Which of 9 crystals that contain molybdenum has a formation energy of -2.76 eV/atom, within 0.08 eV/atom? To answer this, the candidates are calculated one at a time with r2SCAN in VASP 6.6.1.

The following table collects known values. It lists the mean nearest-neighbour distance of each candidate, as found in earlier calculations.

\begin{tabular}{lrr}
\hline
candidate & structure & mean nearest-neighbour distance (Å) \\
\hline
HfTiW2Mo2 & Imm2 & 2.79 \\
Zr4MoN5 & Immm & 2.25 \\
Ta2Nb2RuMoN6 & P-6 & 2.06 \\
NbCo6Mo & P4/mmm & 2.51 \\
TaCrMo2P4 & Pmm2 & 2.42 \\
NiRuMo & C2/m & 2.57 \\
WMoS2O2 & Cmmm & 2.14 \\
Na2MoO3 & C2/m & 2.08 \\
SrMoO4 & I4\_1/a & 1.91 \\
\hline
\end{tabular}

Earlier work on crystals that contain molybdenum gives a rule. A larger mean nearest-neighbour distance mostly means a higher formation energy. The search follows this rule.

1. First, TaCrMo2P4 is calculated. The result is -0.65 eV/atom.
2. This lies above the target. A crystal with a smaller mean nearest-neighbour distance is tried next: SrMoO4, at 1.91 Å. The result is -2.81 eV/atom.

So this crystal meets the target of -2.76 eV/atom. The search stops.